For Si3Ge2 (Cm), we look for the share of Ge replaced by C that brings the formation energy to 0.248 eV/atom, within 0.020 eV/atom. The runs are done with SevenNet-0 in SevenNet. Runs can only be done at 0, 25, 50 and 75 %. Nothing in between is available.

A first run at 25 % gives a value of 0.182 eV/atom. The value is below the target. To find the direction, a second run is made at 75 %, giving 0.301 eV/atom.

A straight line through the last two runs reaches the target at about 53 %. The nearest available setting is 50 %, which gives 0.257 eV/atom. The target of 0.248 eV/atom is met within the tolerance, and the search finishes after three runs.